This search fixes the pressure for which IrO2 (rutile) reaches a change in volume per atom of -2.8 %, give or take 0.1 %. Calculations: PBEsol, VASP 6.6.1. We can run the calculations only at 3, 6, 9 and 12 GPa.

We start at 12 GPa and get -3.7 %. Since the first run already uses an extreme setting and its value is too low, the search can only move one way. 9 GPa is next and gives -2.8 %. That lies close enough to -2.8 %, and the search ends after two runs.